Target: a density of 1.69 g/cm³, within 0.40 g/cm³. Candidates: 12 crystals of space group P1. Method: PBE in the unnamed plane-wave code, one candidate per run. Known values of the mean atomic mass for all candidates are given in the following table.

| candidate | mean atomic mass (u) |
|---|---|
| C | 12.01 |
| SrC3 | 30.91 |
| Al3Ga5In2Tl2N12 | 51.50 |
| Mg2ZnCd9S6O6 | 58.92 |
| Be2SeO4 | 23.00 |
| Zn3Se2S | 64.36 |
| Al2Ga2TlB5Sb10 | 83.47 |
| TiH5 | 8.82 |
| Cu5AgOs2 | 100.76 |
| Mg2Ti3O3 | 30.03 |
| HfSi3O8 | 32.56 |
| Cu5Au2Ir3 | 128.83 |

Among crystals of space group P1, a higher mean atomic mass has mostly been found together with a higher density in earlier results. This trend is used to select candidates. For Al2Ga2TlB5Sb10, the first candidate, the calculated density is 5.72 g/cm³. The result exceeds the target. The next candidate has a lower mean atomic mass: Al3Ga5In2Tl2N12 (51.50 u), which gives 6.55 g/cm³. With Al3Ga5In2Tl2N12 the deviation increased, against the expected trend. The mean atomic mass alone does not account for the result, so further runs follow. Since the value is above the target, C is chosen next for its lower mean atomic mass of 12.01 u. It yields 3.50 g/cm³. Above target. Next is TiH5, with a lower mean atomic mass (8.82 u). Result: 1.84 g/cm³. With this result the target of 1.69 g/cm³ is met. This is the crystal sought.